The question is at which biaxial strain in the (010) plane the minimum direct gap of Al2O3 (Pna2_1) reaches 6.030 eV, within 0.030 eV. We answer it with r2SCAN calculations in VASP. Only the settings -2.4, -1.2, 0, +1.2 and +2.4 % can be used here, so any value in between has to be judged from these runs.

At −1.2 %, the result is 6.139 eV.

Since the value is too high and one run says nothing about direction, we add a run at −2.4 %, which yields 6.201 eV.

Fitting a straight line to the last two runs gives about +0.9 %. The nearest available setting, +1.2 %, yields 5.822 eV.

Since the results at −1.2 % and +1.2 % bracket the target, we try 0 %, which lies between them. The result is 6.009 eV.

This run, at 0 %, gives 6.009 eV and meets the target. We stop here after four runs.

For reference, interpolating between the runs puts exactly 6.030 eV at about −0.19 %.